## A crystal with the wanted maximum lasting d-shell moment among crystals that contain manganese

Question: which of 12 crystals that contain manganese has a maximum lasting d-shell moment of 3.56 μB, within 0.10 μB? The maximum lasting d-shell moment is calculated for one candidate at a time, with PBEsol+DMFT in w2dynamics 1.1.5 on the bands of Quantum ESPRESSO 7.5. Geometries come from an earlier relaxation with r2SCAN. DMFT describes the paramagnet at 600 K.

Known maximum instantaneous d-shell moment values for the candidates, from earlier calculations:

```
candidate           max. instantaneous moment of a d shell (μB)
MnB2 (R-3m)                                                1.90
MnPt3 (Cu3Au type)                                         4.07
MnCo2Sb (Heusler)                                          3.74
Mn3Si (Cu3Au type)                                         2.89
MnCo2Sn (Heusler)                                          3.72
MnSi (CsCl type)                                           1.85
MnCo5Pd2 (I4/mmm)                                          3.81
MnIr (P4/mmm)                                              3.34
MnAl2 (P4/mmm)                                             2.27
Mn2B (I4/mcm)                                              1.98
Mn3Ge (Cu3Au type)                                         3.20
MnCo2Pb (Heusler)                                          3.80
```

For crystals that contain manganese, earlier results link a larger maximum instantaneous d-shell moment with a larger maximum lasting d-shell moment in most cases. Candidates are picked with this in mind. First candidate: MnCo2Pb, with a maximum lasting d-shell moment of 3.67 μB. To bring the value down, MnCo2Sb is chosen (maximum instantaneous d-shell moment 3.74 μB, smaller). Result: 3.60 μB. Match found. The search ends with this crystal.